### Searching films with (10-11) faces for a given surface energy

The candidates are 10 films with (10-11) faces. The goal is a surface energy of 2.175 J/m², within 0.070 J/m². Each candidate is calculated separately with PET-OMat-S in UPET.

For each candidate, the mean nearest-neighbour distance is already known from earlier calculations. The table shows these values.

```
candidate,crystal structure,film,mean nearest-neighbour distance (Å)
Li3In2(10-11),R-3m,11.7 Å,2.86
Co6MoSi6(10-11),P6/mmm,3.7 Å,2.23
Cu3Pd2(10-11),R-3m,4.7 Å,2.46
Fe3Re(10-11),P6_3/mmc,8.8 Å,2.43
NaIn2(10-11),P6/mmm,11.1 Å,3.11
AgAu4(10-11),R-3m,7.6 Å,2.85
CoRh(10-11),R-3m,4.5 Å,2.45
GeBi2Te2Se2(10-11),R-3m,10.7 Å,2.79
Li2HfN2(10-11),P-3m1,5.0 Å,2.05
AlGaFe3(10-11),R-3m,4.2 Å,2.42
```

Among films with (10-11) faces, a larger mean nearest-neighbour distance mostly goes with a lower surface energy. The search uses this to choose the next candidate.

The first calculation is for NaIn2(10-11). The surface energy is 0.281 J/m². This result is too low. The next candidate therefore has a smaller mean nearest-neighbour distance. It is CoRh(10-11), with a mean nearest-neighbour distance of 2.45 Å. Its result is 2.149 J/m². This crystal meets the tolerance. The search among candidates is complete.